# Volume per atom of B2AsN (C2/m) as a function of biaxial strain in the (001) plane

Which biaxial strain in the (001) plane brings the volume per atom of B2AsN (C2/m) to 11.064 Å³? We accept results within 0.030 Å³. Each run is done with the unnamed code at the rVV10 level. Runs can be done at -3, -2, -1 and 0 % and nowhere else. Any answer has to come from one of these settings.

The search begins at -3 %, with a result of 10.681 Å³. The search stands at a value that is too low. It is known that stretching a crystal usually gives it more volume. Following that, the next setting is -2 %. It gives 10.874 Å³. From a linear estimate, the target lies at about -1.0 %. We pick -1 %, the nearest available setting, and get 11.081 Å³. This matches 11.064 Å³ within the tolerance. No further runs are needed.